Searching among crystals of three elements for a given band gap

In this exercise we look among 11 crystals of three elements for one with a band gap of 1.41 eV, within 0.06 eV. The band gap is calculated for one candidate at a time with PBE+D3(BJ) in GPAW. Before these calculations, all structures were relaxed with a different method, PBE. The mean atomic mass of every candidate is known in advance and is given in the following table.

| candidate | structure | mean atomic mass (u) |
|---|---|---|
| MgCdSe2 | P3m1 | 73.7 |
| In2AsN | Pmn2_1 | 79.6 |
| Al3As2P | P3m1 | 43.6 |
| InCuSe2 | Pmn2_1 | 84.1 |
| Ge2SiN4 | Imma | 32.8 |
| Sn2CO6 | C222 | 38.4 |
| AlInS3 | R3c | 47.6 |
| GeSnO4 | P2_12_12 | 42.6 |
| KNa2Se3 | Amm2 | 53.7 |
| AlGaSe3 | R-3 | 66.7 |
| Sr3SbN | Pm-3m | 79.7 |

The choice of candidates is guided by earlier results for crystals of three elements, in which a higher mean atomic mass mostly comes with a smaller band gap. We start with In2AsN, whose band gap comes out as 0.00 eV. Too low. A crystal with a lower mean atomic mass should bring us closer, so we try AlInS3 with 47.6 u, which gives 1.38 eV. With this result the search is over, because this crystal is the one being sought.